Calculations with PBEsol in VASP were used to determine the thickness of a film with (010) faces for which Li4BrCl3 (C2/m) reaches an electron affinity of 1.725 eV, within 0.009 eV. The available runs are restricted to 3.6, 5.5, 7.3 and 9.1 Å, and intermediate settings were not computed.

The search began at 9.1 Å, where the value is 1.659 eV.

With the first run at an extreme setting giving too low a value, there was only one way to go, and 5.5 Å was run next, giving 1.799 eV.

Since the results at 5.5 Å and 9.1 Å bracket the target, the next run was at 7.3 Å, in between. It gives 1.730 eV.

That is close enough to the target, 1.725 eV, and the search stops here after three runs.